### Cu (hcp): mean nearest-neighbour distance against biaxial strain in the (10-10) plane

Which biaxial strain in the (10-10) plane gives Cu (hcp) a mean nearest-neighbour distance of 2.4559 Å, within 0.0010 Å? This is found by calculation, with LDA in SIESTA. Calculations are limited to 0, +0.75, +1.5 and +2.25 %.

At +1.5 %, the first calculation gives 2.4639 Å. That is too high, and one run does not show which way to go. A second run at 0 % gives 2.4825 Å.

Drawing a straight line through the last two results puts the target near +2.15 %. At +2.25 %, the nearest available, the value is 2.4553 Å. That meets the target of 2.4559 Å within the tolerance, so no further runs are needed.